Suppose a band gap of 2.17 eV is required, within 0.10 eV. Which of 13 crystals that contain scandium provides it? We calculate candidates one at a time, using CP2K with LDA. For each candidate, the mean nearest-neighbour distance from earlier calculations is listed here.

| candidate | structure | mean nearest-neighbour distance (Å) |
|---|---|---|
| ScFeBiSbO6 | R3 | 2.02 |
| ScN | rock salt | 2.22 |
| ScAl3N4 | Cm | 1.89 |
| Y2Sc2InN5 | C2/m | 2.26 |
| ScInN2 | Pmn2_1 | 2.09 |
| ScBi | rock salt | 2.94 |
| ScGa2BN4 | Cm | 1.76 |
| Sc2AlIn2N5 | R3m | 2.19 |
| ScIn2BiP2 | P-6m2 | 2.68 |
| ScGaIn2N4 | Cm | 2.03 |
| ScAsTeSe2 | R3m | 2.69 |
| ScAlBN3 | P3m1 | 1.75 |
| ScInO3 | R32 | 2.08 |

Since earlier results for crystals that contain scandium show that a larger mean nearest-neighbour distance mostly comes with a smaller band gap, the mean nearest-neighbour distance serves as a guide.

The first candidate is ScFeBiSbO6, whose band gap comes out as 0.98 eV. To bring the value up, the next candidate has a smaller mean nearest-neighbour distance: ScAlBN3 (1.75 Å). It returns 2.59 eV. Drawing a straight line through the last two points suggests a mean nearest-neighbour distance of roughly 1.82 Å. We take ScGa2BN4, with 1.76 Å, and obtain 2.20 eV. That result matches the target of 2.17 eV, and the search stops after three runs.